To find where the transverse strain of Si5Ge (C2/m) equals 0.439 % within 0.040 %, we vary the strain along [010] under uniaxial stress and calculate each setting with PBEsol in GPAW. We compute this quantity only at -2, -1, +1 and +2 %.

We start at +2 % and obtain −0.441 %. So far the value is too low. The known trend that a crystal that is stretched in one direction usually shrinks across it points toward +1 %, and the run there produces −0.220 %. A straight line through the last two runs reaches the target at about −2.0 %. The nearest available setting, −2 %, gives 0.431 %. With this value inside the tolerance around the target of 0.439 %, the search concludes.

The table below lists all runs described above in the order in which we performed them.

| strain (%) | transverse strain (%) |
|---|---|
| 2 | −0.441 |
| 1 | −0.220 |
| −2 | 0.431 |